Find the strain along [100] under uniaxial stress for which the effective hole mass of Pb7Bi4Se13 (C2/m) equals 1.00 mₑ, within 0.03 mₑ. The calculations use PBEsol and run in VASP. The allowed settings are -1, -0.5, 0, +0.5 and +1 %. We cannot run a calculation at any other setting.

We start at 0 %. The result is 1.14 mₑ.

This is too high. One run does not show which way to go. So a second run is made at -0.5 %. It gives 1.01 mₑ. This is within the tolerance, so the search ends.